## Screening crystals that contain tantalum by mean nearest-neighbour distance

Among 11 crystals that contain tantalum, one with a mean nearest-neighbour distance of 2.172 Å, within 0.020 Å, is wanted. The calculations are done with r2SCAN in VASP, candidate by candidate. Here are the candidates with their mean atomic mass, which is known in advance.

| candidate | structure | mean atomic mass (u) |
|---|---|---|
| TaNbCr2C2 | P3m1 | 67.0 |
| Ta2MoN3 | P-6m2 | 83.3 |
| Ta2NbW2C5 | C2/m | 88.3 |
| Ca2ScTaO6 | Fm-3m | 40.2 |
| Ta2Fe2BiSb | P-4m2 | 134.1 |
| TaOs | Imma | 185.6 |
| Ti3Ta2Nb3C4 | P3m1 | 69.4 |
| TaMo3CN | Cm | 82.5 |
| KNaTaNbO6 | F-43m | 43.2 |
| Ta2Br | C2/m | 147.3 |
| Ta2SiGe | Cmmm | 115.7 |

Among crystals that contain tantalum, earlier results suggest that the mean nearest-neighbour distance is mostly larger when the mean atomic mass is higher. The search makes use of this trend.

The search starts with TaMo3CN, which gives 2.114 Å. Too low. The next choice is Ta2NbW2C5, with a higher mean atomic mass of 88.3 u, and it yields 2.179 Å. The search ends here, as this crystal matches what we were looking for.